### Finding the biaxial strain in the (10-10) plane that gives GeSn2C (R3m) a target Fermi velocity

The target here is a Fermi velocity of 4.299 ×10⁵ m/s for GeSn2C (R3m), accepted within 0.010 ×10⁵ m/s. Runs at different values of the biaxial strain in the (10-10) plane are calculated with PBE in GPAW until one meets it. Runs are available only at the following settings: -1.5, -1, -0.5 and 0 %.

The first run, at -0.5 %, gives 4.381 ×10⁵ m/s. The value is too high. Since one run alone does not tell which direction lowers it, a second run follows at -1 %, giving 4.297 ×10⁵ m/s. That is close enough to the target of 4.299 ×10⁵ m/s, and the search stops after two runs. Interpolating the results gives about -0.988 % as the setting where exactly 4.299 ×10⁵ m/s would be reached.